The goal is a density of 11.95 g/cm³ for Co3IrMo4 (Pmm2), within 0.01 g/cm³. We change the pressure and calculate the density with r2SCAN, using VASP. You can run the calculation at 0, 2, 4 and 6 GPa, but at no other setting.

We start at 0 GPa. The result is 11.76 g/cm³.
The value so far is too low. Since pressure raises the density, we move to 2 GPa. It gives 11.84 g/cm³.
A straight line through the last two runs reaches the target at about 4.7 GPa. The nearest available setting is 4 GPa. It gives 11.92 g/cm³.
That was the right direction, but we are not there yet. Next we run at 6 GPa. It gives 11.99 g/cm³.
The search ends without a match. The results for 4 GPa and 6 GPa enclose 11.95 g/cm³, but both miss the tolerance. We report 4 GPa, which gives 11.92 g/cm³. A straight line between the two points gives roughly 4.9 GPa.

For reference, the table below lists the runs in the order in which they were carried out.

```
pressure (GPa)	density (g/cm³)
0	11.76
2	11.84
4	11.92
6	11.99
```